**Finding a wanted density among crystals of space group Pm**

Target: a density of 5.148 g/cm³, within 0.200 g/cm³. Candidates: 11 crystals of space group Pm. Each is calculated with PBE in CP2K, one at a time.

Known values of the mean atomic mass for all candidates:

```
candidate   mean atomic mass (u)
Pd2PtRuSi4                  77.7
PdIr3SiGe3                 116.1
SiGe2Sn                     73.0
HfTiWMoSi4                  77.3
Ti2V2Si3Ge                  44.3
Si6GeC                      31.6
Cu4AgAs3S4                  59.6
ZrHf2NiSi4                  77.4
Si3Pb3N8                    58.4
ScAl2InN4                   33.7
LaYH2O4                     36.7
```

The choice is guided by earlier results for crystals of space group Pm. In these, the density is mostly higher where the mean atomic mass is higher. A first calculation on Pd2PtRuSi4 gives 8.702 g/cm³. The value is above the target, so we pick a lower mean atomic mass. Ti2V2Si3Ge has 44.3 u and gives 5.102 g/cm³. This meets the target of 5.148 g/cm³. The search ends here.